From a pool of 13 single layers, one candidate at a time is calculated with PBE in GPAW, with the goal of finding an ionisation energy of 5.958 eV to within 0.040 eV. The crystal structures had previously been relaxed with PBEsol.

Previously computed values of the band gap are collected for all candidates in the following table.

```json
[
  {"candidate": "HgBiSeS2", "band gap (eV)": 0.8},
  {"candidate": "Hf2TiSe6", "band gap (eV)": 0.0},
  {"candidate": "TaHgSeS2", "band gap (eV)": 1.6},
  {"candidate": "SnS", "band gap (eV)": 1.3},
  {"candidate": "As4SeS5", "band gap (eV)": 1.8},
  {"candidate": "GeBr2", "band gap (eV)": 2.3},
  {"candidate": "CrBr2Cl", "band gap (eV)": 1.7},
  {"candidate": "ZrHfS6", "band gap (eV)": 1.1},
  {"candidate": "BiSb3Se2S4", "band gap (eV)": 0.8},
  {"candidate": "AlIn2Se3", "band gap (eV)": 2.0},
  {"candidate": "Hf3Se2S4", "band gap (eV)": 0.8},
  {"candidate": "SiGe5P6", "band gap (eV)": 1.9},
  {"candidate": "HfSe3", "band gap (eV)": 0.2}
]
```

The choice of candidates is guided by the observation, from earlier results for single layers, that a larger band gap tends to coincide with a higher ionisation energy.

The initial calculation, for GeBr2, returns an ionisation energy of 6.128 eV. With the value too high, a smaller band gap is sought, and SiGe5P6 (1.9 eV) is selected. It returns 5.489 eV. A linear estimate from the last two results suggests that the target corresponds to a band gap near 2.2 eV. The nearest remaining candidate is AlIn2Se3, with 2.0 eV, which yields 5.933 eV. As this matches the target within the tolerance, the crystal sought has been found and the search terminates.